# Target volume per atom for Mg3NF3 (Pm-3m): search over biaxial strain in the (111) plane

The aim is to find the biaxial strain in the (111) plane at which Mg3NF3 (Pm-3m) has a volume per atom of 11.039 Å³, to within 0.030 Å³. Calculations use PBEsol in VASP. Calculations can be done at -1.2, 0, +1.2 and +2.4 % only, which sets the resolution of the answer.

Starting from 0 %, the calculation returns 10.662 Å³.

So far the result is too low. It is known that stretching a crystal usually gives it more volume. This points to +2.4 % as the next setting, which yields 11.053 Å³. The result is close enough to 11.039 Å³, and no further runs are needed.